The biaxial strain in the (001) plane is sought at which the band gap of Na3SbSe4 (I-43m) comes to 0.94 eV, to within 0.01 eV. Runs use PBE with FLEUR. The entries for this crystal cover -2.4, -1.2, 0, +1.2 and +2.4 % and no other settings.

The first run, at 0 %, gives 0.96 eV. The value lies above the target, and a probe at -2.4 % follows to find the direction. It returns 0.85 eV.

Since the target falls between the runs at -2.4 % and 0 %, the next run is at -1.2 %, between them. The result is 0.90 eV. Between the neighbouring settings -1.2 % and 0 %, the result crosses the target of 0.94 eV, but both values miss the tolerance. Closest is 0 %, giving 0.96 eV. A straight line through the two results meets the target at roughly -0.4 %.